Calculations with G0W0@PBE in VASP 6.6.1 were used to find the biaxial strain in the (001) plane giving AlGa2P3 (I-4m2) a band gap of 1.795 eV, within 0.020 eV. Relaxation of the structures had been done with PBEsol, ahead of the calculations listed here. No runs were possible between or beyond the listed settings, which were 0, +1, +2 and +3 %.

At 0 %, the first run gave 2.194 eV.

After the first run at an extreme setting gave a value that was too high, the search was limited to settings on one side. The result for +2 % was 1.938 eV.

A linear estimate from the last two runs put the target at about +3.1 %. The run was made at +3 %, the nearest available, and gave 1.802 eV.

With this the target was reached within the tolerance. The search took three runs in total.

Each run described above appears below, in the order in which it was made.

| strain (%) | band gap (eV) |
|---|---|
| 0 | 2.194 |
| 2 | 1.938 |
| 3 | 1.802 |